The search described here concerns the pressure at which the volume per atom of Ga3Ag3Sn2 (Pmm2) attains 20.73 Å³, allowing a deviation of 0.04 Å³. It relies on calculations with PBE, run in VASP. Only the settings 0, 0.5, 1 and 2 GPa are accessible to calculation.

A first calculation is carried out at 0 GPa and returns 20.93 Å³. It is known that pressure lowers the volume per atom. As the value at this stage is too high, the search proceeds to 1 GPa, which gives 20.56 Å³. A linear estimate based on the last two results places the target near 0.54 GPa. The run is therefore made at 0.5 GPa, the closest available setting, and yields 20.74 Å³. The value falls within the accepted tolerance, which brings the search to an end after three runs.